Which pressure gives CuPd (CsCl type) a maximum zone-centre phonon frequency without LO shift of 236 cm⁻¹, within 2 cm⁻¹? Calculations with LDA, carried out in SIESTA, settle this. Calculations are available only at 0, 4, 8, 12 and 16 GPa.

The first setting tried is 0 GPa. It gives 227 cm⁻¹. The opening run, at an outermost setting, returned a value below the target. All remaining candidates lie on one side of it. The search continues with 4 GPa, which gives 236 cm⁻¹. This lies within the tolerance of the target, and the search ends.